The goal was to identify which of 8 crystals that contain cadmium has an elastic constant C44 of 18 GPa to within 2 GPa. For this purpose, the elastic constant C44 was calculated with MACE-MPA-0 in MACE, one candidate after another.

The candidates and their volume per atom, taken from earlier calculations, are summarised in the following table.

```
candidate,structure,volume per atom (Å³)
CaZnCdS3,P3m1,25.933
ZnCd2Ag4Pd,R-3m,17.917
TiCd2SnO6,R3,12.912
CdCu2O3,P3m1,13.217
Cd3BiO8,R-3m,18.759
ZnCdRh4O8,F-43m,12.115
TaCd2BiO6,R-3,14.198
Zn3Cd2Se2S3,R3m,24.002
```

The choice of candidates was guided by earlier results for crystals that contain cadmium, in which a larger volume per atom mostly goes together with a lower elastic constant C44.

The first candidate, CaZnCdS3, gives an elastic constant C44 of 1 GPa.

The value falls short of the target, and we therefore selected Cd3BiO8, whose volume per atom of 18.759 Å³ is smaller. Its calculation gives 18 GPa.

For Cd3BiO8, we obtain 18 GPa, which meets the target, so no further candidates were calculated beyond the two runs already made.